At what biaxial strain in the (0001) plane is the mean nearest-neighbour distance of ZrSiC2 (P6_3mc) equal to 1.969 Å, within 0.001 Å? PET-OMAD-S calculations in UPET give the answer. The search is limited to -3, -2, -1 and 0 %, as runs at other settings are not possible.

At 0 % the result is 1.974 Å.
-2 % comes next, because stretching a crystal usually moves its atoms apart and the value so far is too high. It gives 1.964 Å.
A linear estimate from the last two runs puts the target near -1.0 %. The closest setting, -1 %, gives 1.969 Å.
This meets the target of 1.969 Å: -1 % gives 1.969 Å.